### Searching crystals of three elements for a given bulk modulus

Which of 12 crystals of three elements has a bulk modulus of 231 GPa, within 9 GPa? The bulk modulus is calculated with r2SCAN in the unnamed code, one candidate at a time. Earlier calculations have already determined the volume per atom of each candidate. These values are listed here.

```
candidate  structure  volume per atom (Å³)
CoIr2Sn3        Cmmm                18.807
La5As4P         Immm                29.438
Cd3SeS2         Imm2                26.487
W3MoO12        Im-3m                13.661
VAgO3          Fd-3m                11.989
MoSiC2          P3m1                11.542
Ta4NbC5        P-6m2                11.518
CoRuMo2       P4/mmm                13.646
CaHgO2          R-3m                17.242
Al4NiRu3       Im-3m                12.902
ZrHfSi4          P-1                16.468
Mo2BAs         P-6m2                13.523
```

For crystals of three elements, earlier results suggest that a larger volume per atom usually comes with a lower bulk modulus, so the choice follows that trend.

1. The calculation for ZrHfSi4, the first candidate, gives a bulk modulus of 132 GPa.
2. The result is below the target. The next candidate should have a smaller volume per atom, and Ta4NbC5 (volume per atom 11.518 Å³) gives 300 GPa.
3. The last two points, taken on a straight line, give about 13.551 Å³ as the volume per atom for the target. The nearest remaining crystal is Mo2BAs, at 13.523 Å³, and it yields 232 GPa.

The search ends here after three runs: this crystal meets the target.